**The biaxial strain in the (0001) plane that gives Mg2TiGeO6 (R3) a chosen mean nearest-neighbour distance**

The task is to find a biaxial strain in the (0001) plane for Mg2TiGeO6 (R3). At that biaxial strain in the (0001) plane, the mean nearest-neighbour distance should be 1.919 Å, within 0.001 Å. Calculations with rigid-ion Morse in LAMMPS 22 Jul 2025 answer this. The settings at which a calculation may be performed are restricted to -1.6, -0.8, 0, +0.8 and +1.6 %.

Start at 0 %. The result is 1.904 Å. So far the result was too low. It is known that stretching a crystal usually moves its atoms apart. That pointed to +0.8 % as the next setting. The run gave 1.911 Å. A linear estimate puts the target near +1.71 %. The nearest setting available is +1.6 %. There the result is 1.919 Å. The target is met within the tolerance. That ends the search after three runs.

The table below lists every run. The runs appear in the order in which they were made.

| strain (%) | mean nearest-neighbour distance (Å) |
|---|---|
| 0 | 1.904 |
| 0.8 | 1.911 |
| 1.6 | 1.919 |